Finding the share of Cd replaced by Zn at which Cd5SeS4 (Imm2) reaches a target band gap

At which share of Cd replaced by Zn does the band gap of Cd5SeS4 (Imm2) reach 1.99 eV, within 0.05 eV? I answer this with r2SCAN calculations in VASP 6.6.1. I can run calculations only at the following settings: 0, 20, 60, 80 and 100 %.

My first run is at 80 %. It gives 2.11 eV. Too high so far. I probe 100 % to see which way the value moves, and obtain 2.39 eV. The last step went the wrong way, so I try 60 %, on the other side. It gives 1.86 eV. The search ends without a match. Results for 60 % and 80 %, adjacent settings, fall on either side of 1.99 eV, and both are outside the tolerance. 80 % comes closest at 2.11 eV. Interpolating linearly between them, I estimate the target setting at about 70 %.